**Search among crystals that contain titanium for a given density**

Which of 13 crystals that contain titanium has a density of 4.80 g/cm³, within 0.10 g/cm³? The density is calculated with PET-OMat-S in UPET 0.3.1, one candidate at a time.

The mean atomic mass of each candidate is already known:

```
candidate      structure  mean atomic mass (u)
ZrTi3O8            I-42m                 30.23
TiCo2MoSi2        Pmc2_1                 52.98
Ti2NbVO8            Pmmm                 30.63
Ti2Sn           P6_3/mmc                 71.48
HfTi3Si8            C222                 45.56
TiSiGe              Fdd2                 49.53
Ti2PtSi2          P4/mbm                 69.40
Ti4Ni4Si2GeSn         Pm                 56.15
Ti2WN3             P-3m1                 53.60
TiNbSi4             C2/m                 42.19
Ti3Nb3Al2C4        P-3m1                 43.69
SrZrTiPbO6         F-43m                 52.99
CaTi2O4             Cmcm                 28.54
```

Guide for crystals that contain titanium, from earlier results: a higher mean atomic mass mostly comes with a higher density. The search starts with TiCo2MoSi2, which gives 6.90 g/cm³. Above the target. A lower mean atomic mass is tried with Ti2NbVO8 (30.63 u), which gives 4.56 g/cm³. Too low. Next comes TiNbSi4, with a higher mean atomic mass of 42.19 u, giving 4.74 g/cm³. The match to 4.80 g/cm³ identifies this crystal as the one sought. Three runs were made in all.